**Tuning the change in volume per atom of ZrWO5 (I4mm) through the pressure**

We searched for the pressure that gave ZrWO5 (I4mm) a change in volume per atom of −4.8 %, within 0.2 %. The calculations used PBE in CP2K. The answer had to come from runs at 1.5, 3, 4.5 and 6 GPa. Those were the only settings allowed.

First we tried 4.5 GPa. That gave −3.6 %. This was too high. With one run only, the direction was unknown. A run at 1.5 GPa gave −1.2 %.

A straight line through the last two runs reached the target at about 6.0 GPa. The nearest available setting was 6 GPa. It gave −4.8 %. This was within the tolerance. The search stopped.